At what pressure does the change in volume per atom of Re2W2TeSe3S4 (Pm) come to -2.6 %, within 0.1 %? Calculations with PBE+D3(BJ) in VASP 6.6.1 answer this. The computed data cover only the settings 0.5, 1, 1.5 and 2 GPa.

Initially, at 0.5 GPa, the value is -1.0 %. With the first run at the end of the range already too high, the remaining candidates lie on one side. Of these, 1.5 GPa comes next and gives -2.6 %. As this lies within the tolerance, no further runs are needed. The search took two runs.